For BN (P6_3/mmc), the aim was to find the biaxial strain in the (0001) plane at which the band gap reaches 3.418 eV, to within 0.007 eV. The calculations were made with non-SCC DFTB+LJ in DFTB+. All structures had first been relaxed with rev-vdW-DF2, and the calculations were made on those. Please keep in mind that the runs are restricted to -3, -1.5, 0, +1.5 and +3 %.

The starting point was 0 %, where the result was 3.400 eV.
Since the value was too low and the direction was not yet known, I made a second run at -3 %, obtaining 3.472 eV.
The results at -3 % and 0 % bracket the target. The next run, at -1.5 % between them, gave 3.435 eV.
I was not able to find a setting that reaches the target. The results for -1.5 % and 0 %, which are adjacent among the available settings, bracket 3.418 eV without either being within the tolerance. The closest result is that of -1.5 %, 3.435 eV. On a straight line between the two, the target would be reached at about -0.8 %.